Which biaxial strain in the (0001) plane gives MgAl2SiO6 (P-3m1) the band gap we want?

At which biaxial strain in the (0001) plane does the band gap of MgAl2SiO6 (P-3m1) reach 1.11 eV, to within 0.08 eV? Calculations with LDA (VWN) in FLEUR can answer that. The structures themselves come from an earlier relaxation with PBE+D3(BJ). Runs are possible at -3, -1.5, 0, +1.5 and +3 %, and at no other settings.

To begin with, a calculation at -3 % yields 2.35 eV. With the first run at a limit of the range and its value too high, the remaining candidates all lie on one side. Trying 0 % next gives 1.48 eV. By a linear estimate from the last two runs, the target lies near +1.3 %. The run at +1.5 %, the nearest setting available, gives 1.09 eV. With that, the target of 1.11 eV is met within the tolerance after three runs.

All the runs mentioned so far appear in the table below, listed in the order in which they were made.

| strain (%) | band gap (eV) |
|---|---|
| -3 | 2.35 |
| 0 | 1.48 |
| 1.5 | 1.09 |